For WSnTe3Se (P3m1) we ask which pressure gives a lattice parameter c of 13.768 Å within 0.020 Å. The answer comes from a series of LDA calculations carried out in SIESTA 5.4.2. Our choice is restricted to 0, 1, 2 and 3 GPa, because these are the only settings at which a run can be done.

We start at 2 GPa and obtain 13.871 Å. The value so far is too high. Since pressure usually shortens the lattice parameters, the next run uses 3 GPa, which gives 13.772 Å. With this, we are within the tolerance of the target, and no further runs are needed.